In this example we ask at which biaxial strain in the (010) plane the maximum zone-centre phonon frequency without LO shift of P (Cmce) reaches 449.5 cm⁻¹, within 0.9 cm⁻¹. We answer the question with calculations using PBE+D3(BJ) in GPAW 26.7.0. The calculations can be carried out only at the following settings: 0, +0.8, +1.6 and +2.4 %.

We begin at +0.8 % and obtain 455.4 cm⁻¹. The result exceeds the target. With only one point, the right direction is unknown, so a second calculation follows at 0 %. It gives 461.6 cm⁻¹. A linear estimate from the last two runs places the target near +1.56 %. The closest setting we can use is +1.6 %, and there the result is 449.3 cm⁻¹. With this result the target is met within the tolerance. In total the search required three runs.

To close this part, the runs are shown once more in a single table, in the order in which they were done.

```
strain (%)  max. phonon at Γ, no LO shift (cm⁻¹)
0.8                                        455.4
0                                          461.6
1.6                                        449.3
```